Search of crystals that contain carbon for a wanted minimum direct gap

To find a crystal among 10 crystals that contain carbon with a minimum direct gap of 1.401 eV (within 0.100 eV), I calculated candidates one at a time using WC in Quantum ESPRESSO 7.5. Here is the mean nearest-neighbour distance for each candidate, taken from earlier calculations:

| candidate | structure | mean nearest-neighbour distance (Å) |
|---|---|---|
| SiC | zinc blende | 1.8901 |
| HfSiC2 | P6_3mc | 1.9688 |
| ZrSiC2 | P6_3mc | 1.9736 |
| YGaCO | P6_3mc | 2.0564 |
| TiSiC2 | R3m | 1.9304 |
| CO2 | Fd-3m | 1.3668 |
| SnC | zinc blende | 2.1826 |
| YInCO | P6_3mc | 2.2147 |
| YAlCO | P6_3mc | 2.0001 |
| YScCO | P6_3mc | 2.1526 |

Among crystals that contain carbon, a larger mean nearest-neighbour distance mostly goes with a smaller minimum direct gap, at least in earlier results. That is a useful guide here. I began with HfSiC2 and got a minimum direct gap of 0.995 eV. The value falls short, so the choice falls on SiC, which has a smaller mean nearest-neighbour distance of 1.8901 Å. It gives 4.458 eV. Since the result is above the target, I picked TiSiC2, with a larger mean nearest-neighbour distance of 1.9304 Å, and got 1.357 eV. Close enough: this is the crystal that was wanted.